The share of Ga replaced by B is varied until the density of GaN (zinc blende) equals 4.595 g/cm³ to within 0.100 g/cm³. Each run is a calculation with PBEsol in Quantum ESPRESSO. The set of admissible settings is restricted to 0, 25, 50, 75 and 100 %.

The search begins at 100 %, where the result is 3.513 g/cm³. With the first run placed at the limit of the range and its value below the target, the choice of direction is fixed. The workflow proceeds to 75 %, for which the result is 4.603 g/cm³. The deviation from 4.595 g/cm³ is within the tolerance. The search is therefore complete after two runs.